# Setting the change in volume per atom of Ga2In2Te3Se (Fmm2) through the pressure

Calculations with MACE-MPA-0 in MACE 0.3.16 are used to find at which pressure the change in volume per atom of Ga2In2Te3Se (Fmm2) comes to -5.4 %, within 0.5 %. The choice of setting is limited to 1.5, 3, 4.5 and 6 GPa.

We start at 4.5 GPa. The result is -13.0 %. The result falls short of the target. With one point the direction is unknown, so we try 1.5 GPa, which gives -5.4 %. The target is met within the tolerance, and the search is complete.